This search covers 12 crystals that contain germanium. The target mean nearest-neighbour distance is 2.49 Å, within 0.03 Å. Candidates are calculated one after the other with r2SCAN in VASP. For every candidate, the mean atomic mass is known in advance. It is listed below.

```
candidate	structure	mean atomic mass (u)
Fe3GeC	Pm-3m	50.4
Si3Ge	R-3	39.2
TaWSi2Ge2	C2	94.4
Si2Ge7Sn3	Cm	76.7
Mg2GeO4	P-3m1	26.5
Mn8Co4SiGe3	P-43m	57.6
CdGeP2	P-4m2	61.7
SiGeSn4O8	P3m1	50.3
Ga2GeTe4	I-4m2	103.2
TiGe2S2O4	P1	35.7
Ti2Co2SiGe	P-6	52.4
PdIr3Si3Ge	Pm	105.0
```

The choice uses a trend seen before in crystals that contain germanium. Crystals of this kind with a higher mean atomic mass mostly have a larger mean nearest-neighbour distance.

1. Run 1 is for SiGeSn4O8. It gives 1.94 Å.
2. This is too low. The next choice is TaWSi2Ge2, whose mean atomic mass is higher, at 94.4 u. It gives 2.54 Å.
3. The last result is too high, so the search moves to a lower mean atomic mass. Si2Ge7Sn3 (76.7 u) gives 2.49 Å.

This is the crystal we were looking for. No further candidate is needed.